Using GPAW and PBEsol+D3(BJ), the volume per atom of 11 crystals of four elements is calculated candidate by candidate until one reaches 19.830 Å³ within 0.600 Å³. The mean atomic mass of each candidate is already known and listed below.

| candidate | structure | mean atomic mass (u) |
|---|---|---|
| SrMg2CO | P3m1 | 33 |
| KGaSO | Pmm2 | 39 |
| AlGaSbAs | P3m1 | 73 |
| Mg2AlAuTe4 | I-42m | 98 |
| MgCdSeS | Pmm2 | 62 |
| Ga3BiSbP | P3m1 | 95 |
| Al3SbAsP | P3m1 | 51 |
| Al2InAs2P | I-4m2 | 58 |
| Ga3SbPN | P3m1 | 63 |
| Li2CdGeO4 | C2/m | 33 |
| Cs2InAgBr6 | Fm-3m | 97 |

Here we rely on earlier results for crystals of four elements, in which a higher mean atomic mass mostly goes together with a larger volume per atom.

Starting with Mg2AlAuTe4, the calculation gives a volume per atom of 30.207 Å³. To bring the result down, the search picks a crystal with a lower mean atomic mass: Al2InAs2P (58 u). It gives 23.012 Å³. Drawing a straight line through the last two points suggests a mean atomic mass of roughly 40 u. We take KGaSO, with 39 u, and obtain 19.968 Å³. The search ends with KGaSO at 19.968 Å³, after three runs.